The task: find the strain along [001] under uniaxial stress at which TiCrN2 (P4/mmm) has a density of 5.843 g/cm³, to within 0.007 g/cm³. Each run is a PBEsol calculation in VASP. Only the settings 0, +1.2, +2.4 and +3.6 % are available for runs.

The first run, at 0 %, gives 5.944 g/cm³. Because stretching a crystal usually lowers its density, a value that is too high points to +2.4 %. That run gives 5.848 g/cm³. That is close enough to the target of 5.843 g/cm³, and we are done after two runs.